# In search of the right pressure: the lattice thermal conductivity at 300 K of BaSe (rock salt)

For BaSe (rock salt), I searched for the pressure that sets its lattice thermal conductivity at 300 K to 14.07 W/(m K), within 0.40 W/(m K), using PET-OMAD-S in UPET. Only the following settings could be computed: 0, 2, 4 and 8 GPa.

At 4 GPa, the result is 10.89 W/(m K). Too low, but a single run does not show which way the value moves. A second run at 2 GPa gives 8.51 W/(m K). Drawing a straight line through the last two results, I expect the target near 6.7 GPa. I ran the closest available setting, 8 GPa, and got 14.14 W/(m K). This is within the tolerance, so the search is over.